Searching sulfur vacancies for a target defect formation energy

Among 11 sulfur vacancies, we seek one whose defect formation energy equals 3.082 eV within 0.030 eV. The defect formation energy is computed with rev-vdW-DF2 in VASP, for a single candidate per run. For each candidate, the maximum shift of a host atom is known from previous calculations, as listed here.

| candidate | crystal structure | defect | max. shift of a host atom (Å) |
|---|---|---|---|
| Ga2SeS | R3m | S vacancy, cell of 27 atoms | 0.247 |
| TaWMoS6 | Cm | S vacancy (site 3 of 6), cell of 26 atoms | 0.074 |
| Mo4Se3S5 | P3m1 | S vacancy (site 5 of 5), cell of 35 atoms | 0.086 |
| VWS4 | P-6m2 | S vacancy (next to 3 W), cell of 23 atoms | 0.048 |
| WSnSe2S2 | P3m1 | S vacancy (next to 3 W), cell of 23 atoms | 0.178 |
| TaMoSe2S2 | P-6m2 | S vacancy, cell of 23 atoms | 0.402 |
| W2Mo2SeS7 | P3m1 | S vacancy (site 2 of 7), cell of 35 atoms | 0.072 |
| NbMo3Se4S4 | Pm | S vacancy (site 1 of 4), cell of 23 atoms | 0.093 |
| GeSnSeS | Pm | S vacancy (next to 3 Ge), cell of 31 atoms | 0.548 |
| Mo2Te3S | P3m1 | S vacancy, cell of 23 atoms | 0.115 |
| W3MoSe5S3 | P3m1 | S vacancy (site 3 of 3), cell of 35 atoms | 0.051 |

Previous results for sulfur vacancies suggest a rule we can use here: a larger maximum shift of a host atom mostly comes with a lower defect formation energy. We pick candidates accordingly. We begin with the S vacancy in VWS4. Result: 3.391 eV. The result is above the target. We therefore choose a candidate with a larger maximum shift of a host atom, namely the S vacancy in WSnSe2S2 (0.178 Å), and obtain 4.093 eV. The S vacancy in WSnSe2S2 does not follow the rule of thumb: its result lies further from the target. This shows that the maximum shift of a host atom is not all that matters. The search continues. We are above the target and go to a larger maximum shift of a host atom: the calculation for the S vacancy in GeSnSeS, with a maximum shift of a host atom of 0.548 Å, yields 2.440 eV. The last two results, on a straight line, point to a maximum shift of a host atom of roughly 0.404 Å. Among those left, the S vacancy in TaMoSe2S2 is closest (0.402 Å). Result: 3.098 eV. This value matches the target of 3.082 eV, so the crystal is the one sought, and we stop here.